# Search among crystals that contain gallium for a target volume per atom

Calculations with r2SCAN in VASP 6.6.1 are made for one candidate after another, to find which of 12 crystals that contain gallium has a volume per atom of 22.505 Å³ within 0.700 Å³.

The following table lists the mean atomic mass of each candidate, which is already known.

```
candidate,structure,mean atomic mass (u)
AlGa2N3,R3,34.7
Ga6As5P,Cm,68.7
AlGaTe2,I4/mcm,88.0
AlGaBi2Sb4,I-42m,125.2
Ga5Hg,P-6m2,91.5
Ga7Sb2P5,R3m,63.3
GaAl3N4,Cc,25.8
GaIn5As5P,P3m1,87.5
AlGa3Sb3As,Cm,84.5
Ga4PN3,P3m1,44.0
YGa2N3,C2/c,45.1
GaAsO3,R3m,38.5
```

Previous calculations on crystals that contain gallium show a tendency for the volume per atom to be larger when the mean atomic mass is higher, and this informs the selection.

Starting with AlGa3Sb3As, the result is 27.417 Å³. Since the result is too high, Ga6As5P is chosen next for its lower mean atomic mass of 68.7 u. The result is 22.303 Å³. This lies within the tolerance of the target, and the crystal is the one looked for. The search ends after two runs.